At which pressure does Zn6Te2Se3S (P3m1) attain a lattice parameter c of 19.669 Å, to within 0.020 Å? This was determined from optB88-vdW calculations performed with SIESTA. Calculations are available only at the following settings: 0, 1.5, 3 and 4.5 GPa.

The first run, at 0 GPa, gives 20.117 Å. It is known that pressure usually shortens the lattice parameters. As the value so far was too high, the search moved to 1.5 GPa, where the result was 19.942 Å. The straight line through the last two points meets the target at roughly 3.8 GPa. We therefore ran 4.5 GPa, the nearest available setting, and obtained 19.672 Å. The tolerance is thus satisfied, and the search terminates after three runs.